# Finding the right biaxial strain in the (100) plane for the volume per atom of Al5GaP6 (Cm)

You wanted to know what biaxial strain in the (100) plane brings the volume per atom of Al5GaP6 (Cm) to 20.880 Å³, give or take 0.030 Å³. I ran PET-MAD-S 1.6 calculations in UPET 0.3.1 to find out. Bear in mind that the only settings available for runs are 0, +1, +2 and +3 %.

I started at 0 %, which gave 20.478 Å³. Because stretching a crystal usually gives it more volume, a value that is too low tells you which side of the range to search. I therefore went to +2 % and got 20.896 Å³. That falls within the tolerance, so no further runs were needed.